The task is to pick out, from 9 crystals that contain indium, one with a mean nearest-neighbour distance of 1.91 Å within 0.03 Å. The candidates are calculated singly with PBE in VASP.

The mean atomic mass is already known for every candidate and is listed below.

| candidate | mean atomic mass (u) |
|---|---|
| In4SbAs2N (Pm) | 93 |
| LuGaIn2O6 (R3) | 57 |
| InAg4Ge (P-6m2) | 103 |
| Sc2GaInN4 (I4/mmm) | 41 |
| Al2GaInN4 (Pmm2) | 37 |
| SrZrIn3Sn3 (P4mm) | 110 |
| GaIn2As2P (Imm2) | 80 |
| Ga2InAsN2 (I-4m2) | 60 |
| InAg2 (Cm) | 110 |

For crystals that contain indium, past results suggest that a larger mean nearest-neighbour distance usually comes with a higher mean atomic mass. We pick candidates with that in mind. First up is GaIn2As2P, with a mean nearest-neighbour distance of 2.51 Å. The result is above the target, so the next pick has a lower mean atomic mass. That is Sc2GaInN4, with 41 u, and it gives 2.21 Å. To bring the value down to the target, we chose a crystal with a lower mean atomic mass, namely Al2GaInN4 at 37 u. The result is 1.93 Å. So this is the crystal we were looking for, and the search ends after three runs.